Here the task was to find, among 16 films that contain zinc, a crystal with an ionisation energy of 6.2 eV (tolerance 0.1 eV). We worked through them one by one with PBEsol calculations in SIESTA. The structures we used had already been relaxed with PBE, a different method from the one used here.

Earlier calculations had already given us the band gap of all the candidates. They are listed here.

```
candidate         crystal structure    film  band gap (eV)
Ba2ZnMoO6(110)                Fm-3m   8.7 Å           1.55
Sr2ZnWO6(010)                P2_1/c  11.4 Å           2.03
ZnWO4(001)                     P2/c   7.5 Å           2.67
Zn4CdSeS4(11-20)                R3m   3.9 Å           2.95
MgZnO2(11-20)                   R3m   4.9 Å           2.13
Zn4CdTeS4(010)                  R3m   8.0 Å           1.85
ZnAlInO4(11-20)                 R3m   4.9 Å           1.24
ScZnInO4(11-20)                 R3m   8.6 Å           1.76
ZnSnO3(100)                    C2/m   6.3 Å           0.53
ZnSnN2(11-20)                   R3m   5.1 Å           0.21
ZnSiN2(11-20)                  P3m1   7.7 Å           1.12
ZnSiSb2(11-20)                  R3m   4.3 Å           0.70
CaZn2Sb2(11-20)               P-3m1   9.0 Å           0.90
MgZn4Te4Se(100)                Imm2   6.5 Å           1.62
Ba3ZnP2S(110)                P4/mmm  16.5 Å           0.55
ZnCdSeS(11-20)                 P3m1   6.1 Å           2.19
```

The choice was guided by earlier results for films that contain zinc, where those with a larger band gap mostly also had a higher ionisation energy.

We picked Ba3ZnP2S(110) to start with, and it came out at 2.8 eV.

To bring the value up, the next pick had a larger band gap. It was Zn4CdSeS4(11-20), whose band gap was 2.95 eV, and the result was 6.3 eV.

So this was the crystal we had been looking for.